**Adjusting biaxial strain in the (001) plane to reach a target minimum direct gap for NaCuO (I4/mmm)**

Which biaxial strain in the (001) plane gives NaCuO (I4/mmm) a minimum direct gap of 1.44 eV, within 0.01 eV? Each run is a PBEsol calculation in VASP. The available settings are -1, 0, +1 and +2 %, and no runs can be made at other values.

Run 1 at 0 % yields 1.42 eV. Below target. To find the direction, a second run at +2 %: 1.36 eV. Drawing a straight line through the last two results gives about -0.7 %. -1 % is the nearest setting and yields 1.45 eV. That is near enough to 1.44 eV, so the search ends after three runs.

All runs described above are listed below in the order in which they were made.

```
strain (%)	minimum direct gap (eV)
0	1.42
2	1.36
-1	1.45
```